**Adjustment of strain along [100] under uniaxial stress to obtain a given volume per atom in HfTi3 (Imm2)**

This section determines the strain along [100] under uniaxial stress at which the volume per atom of HfTi3 (Imm2) reaches 17.941 Å³, within 0.010 Å³. The question is answered by calculations with PBEsol in the unnamed code. Results can be obtained at -2.4, -1.2, 0, +1.2 and +2.4 %, and at no other settings.

A first calculation is carried out at 0 % and returns 18.011 Å³. The result so far is too high. The relation that stretching a crystal usually gives it more volume determines the side on which the search continues, and the calculation at −2.4 % yields 17.844 Å³. According to a linear estimate from the last two runs, the target lies at about −1.0 %. The calculation is carried out at −1.2 %, the nearest available setting, and produces 17.935 Å³. The target is thereby reached within the tolerance, and the search closes after three runs.